The question addressed was at which pressure the lattice parameter b of Cd2PbTe2Se (Imm2) attains 4.68 Å, within 0.01 Å. It was answered by r2SCAN calculations performed with VASP. Calculations can be performed only at the following settings: 0, 2, 4 and 6 GPa.

At 0 GPa, a value of 4.75 Å was obtained in the first run. So far the result is too high. It is known that pressure usually shortens the lattice parameters. Accordingly, 2 GPa is chosen as the next setting, and 4.68 Å is obtained. The search was concluded at 2 GPa, where 4.68 Å meets the target of 4.68 Å. Altogether, two runs were needed.